This search looks for a crystal with a volume per atom of 16.7 Å³, within 0.6 Å³, among 16 crystals of space group P6/mmm. The volume per atom is calculated with PET-MAD-S 1.6 in UPET, one candidate at a time.

The table below gives the known mean atomic mass of each candidate.

```
candidate  mean atomic mass (u)
CaW6O18                   57.24
LaCu5                     76.11
HfCo6Ge6                  74.45
BaAl9Fe2                  40.99
YHg2                     163.36
LaRh3Si2                  83.97
LaRu3Si2                  83.05
WS3                       70.00
CaHg2                    147.09
Ta                       180.95
BaPd5                    111.57
SrHg2                    162.93
LuOs3B2                  127.88
CaZn3Cu2                  60.55
TiB2                      23.16
HfAl2                     77.48
```

Earlier results for crystals of space group P6/mmm show that those with a higher mean atomic mass mostly have a larger volume per atom. This guides the choice of candidates.

Candidate one is YHg2. It yields 23.9 Å³. Since the value is too high, the next crystal needs a lower mean atomic mass. BaPd5 has a mean atomic mass of 111.57 u. Its calculated value is 19.3 Å³. The linear estimate through the last two points is a mean atomic mass of about 82.30 u. No remaining candidate matches it exactly. LaRu3Si2 is nearest, at 83.05 u, and gives 16.7 Å³. This crystal is the one that was looked for. The search ends here.